# Finding a crystal with a wanted formation energy among crystals that contain gallium

The question was which of 13 crystals that contain gallium has a formation energy of −0.6834 eV/atom, within 0.0200 eV/atom. The formation energy had to be calculated with r2SCAN in GPAW 26.7.0 for one candidate at a time. As a starting point, here are the mean nearest-neighbour distances of the candidates from earlier calculations.

```
candidate     structure  mean nearest-neighbour distance (Å)
GaInAs2             R3m                                2.505
Al3GaRu2             C2                                2.569
Ti3Ga            P4/mmm                                2.763
LiMgGa2            P2/m                                2.786
Al2Ga2SbAs3        Pmm2                                2.484
Ga2In3As5            C2                                2.515
HfGa2            P6/mmm                                2.564
Ga3Ge2           P4/mbm                                2.677
Al2GaSbAs2        I-4m2                                2.509
GaInSb2             R3m                                2.699
Al2Ga2SbAs2P         Cm                                2.443
GaAlAs2              Cm                                2.458
YGa5N6             P3m1                                1.987
```

In earlier results for crystals that contain gallium, the mean nearest-neighbour distances and formation energies mostly rise together, a larger mean nearest-neighbour distance going with a higher formation energy. I used this when choosing among the candidates.

The first candidate was Al2Ga2SbAs2P, for which the formation energy came out as −0.4449 eV/atom.

This value is too high. A smaller mean nearest-neighbour distance was called for, so I chose YGa5N6, at 1.987 Å, which gave −0.6944 eV/atom.

This is the crystal sought. The search took two runs in total.